The aim is to find, among 14 crystals that contain zinc, a crystal whose Debye temperature comes to 213 K within 5 K. The Debye temperature of one candidate at a time is calculated with PET-OMAD-S in UPET 0.3.1.

The following table lists the candidates together with their mean nearest-neighbour distance, which earlier calculations had already provided.

| candidate | mean nearest-neighbour distance (Å) |
|---|---|
| Zn4BeTe5 (I-4m2) | 2.58 |
| ZnCdTe2 (P3m1) | 2.68 |
| ZnSiSb2 (P3m1) | 2.58 |
| Mg5ZnSeS5 (P2) | 2.41 |
| ZnPb4TeSe4 (P3m1) | 2.79 |
| ZnAl4Ag2Pd (Amm2) | 2.63 |
| ZnPt6Sn (Fm-3m) | 2.78 |
| ZnCd2Te3 (Pm) | 2.71 |
| Zn2PbN2 (P-3m1) | 2.20 |
| ZnHgSiSe4 (I-4) | 2.38 |
| Sr3Zn6SbAs5 (P31m) | 2.64 |
| Mg2Zn2TeS3 (P3m1) | 2.42 |
| MgZnSe2 (P3m1) | 2.47 |
| ZrZnCu2Se4 (I-4) | 2.42 |

For crystals that contain zinc, earlier results show that the mean nearest-neighbour distance and the Debye temperature mostly move in opposite directions, with a larger mean nearest-neighbour distance usually meaning a lower Debye temperature. This pattern guided which candidates were tried.

The search begins with ZrZnCu2Se4, and the calculation gives 196 K. The value falls short, so ZnHgSiSe4 is calculated next, as its mean nearest-neighbour distance of 2.38 Å is smaller. This gives 211 K. This crystal is the one that was looked for, and the search stopped here.